At what thickness of a film with (0001) faces does the mean nearest-neighbour distance of TiZnO3 (R-3) come to 1.894 Å, within a tolerance of 0.001 Å? Calculations with r2SCAN in the unnamed plane-wave code are used to find out. For this question the available runs cover 4.6, 9.2, 13.8 and 18.4 Å only.

A first calculation at 9.2 Å returns 1.886 Å. The value lies below the target. With only one point it is unclear in which direction to move, so the next run is at 18.4 Å. It gives 1.894 Å. The value is close enough to the target of 1.894 Å, which ends the search after two runs.